### The bulk modulus of crystals that contain strontium: selection of a crystal with the wanted value

Among 12 crystals that contain strontium, one with a bulk modulus of 93.38 GPa within 4.00 GPa is searched for. Each candidate is calculated in turn with MACE-MPA-0 using MACE.

The table below lists the formation energy of every candidate, as obtained in earlier calculations.

```
candidate	structure	formation energy (eV/atom)
SrPdO2	P4/mmm	-1.7159
SrSc2ZrO6	Pmc2_1	-3.4507
SrHg	CsCl type	-0.5341
Sr2AlBiO6	P4/mmm	-2.3183
BaSr2Sn3O9	Cmmm	-2.3357
SrTiNi2Sb2	R3m	-0.6198
BaSrHf6O12	R3m	-2.9841
BaSrPb2O6	Fm-3m	-1.7961
Sr2RuPbO6	C2/m	-1.8623
Sr2GePbO6	P4/mmm	-2.0216
BaSrTiNbO6	F-43m	-3.0952
SrCa3As2H2	Fmmm	-0.8924
```

In choosing among the candidates, use is made of the observation that, for crystals that contain strontium, a higher formation energy mostly goes with a lower bulk modulus.

Sr2GePbO6 is calculated first, giving 126.30 GPa. Since the value is too high, SrCa3As2H2 is calculated next for its higher formation energy of -0.8924 eV/atom. The result is 47.86 GPa. A linear estimate from the last two results places the target near a formation energy of -1.5477 eV/atom. The closest remaining candidate, SrPdO2 at -1.7159 eV/atom, yields 95.97 GPa. This crystal is therefore the one that was sought, and the search ends.